The strain along [110] under uniaxial stress at which Fe7Ni (Im-3m) reaches a target transverse strain

For Fe7Ni (Im-3m), we search for the strain along [110] under uniaxial stress that gives a transverse strain of 1.018 % within 0.080 %. The calculations use PBE in VASP. The available settings are -3, -1.5, +1.5 and +3 %, and no others.

A first calculation at +1.5 % gives -0.378 %.

The value so far is too low. Since a crystal that is stretched in one direction usually shrinks across it, the next run moves to -1.5 %, which gives 0.450 %.

A straight line through the two latest results crosses the target near -3.6 %. We therefore calculate at -3 %, the nearest setting, and get 0.985 %.

This is close enough to the target of 1.018 %, which ends the search after three runs.